# Target volume per atom of AlRh (CsCl type) reached through the pressure

The pressure at which the volume per atom of AlRh (CsCl type) reaches 13.12 Å³, within 0.02 Å³, is sought by calculations with r2SCAN in VASP 6.6.1. No settings other than 0, 1.5, 3 and 6 GPa were considered in the runs.

The first calculation, at 0 GPa, results in 13.21 Å³. The result is too high, and pressure lowers the volume per atom. The next setting is therefore 1.5 GPa, for which 13.12 Å³ is obtained. This is within the tolerance, and the search is ended.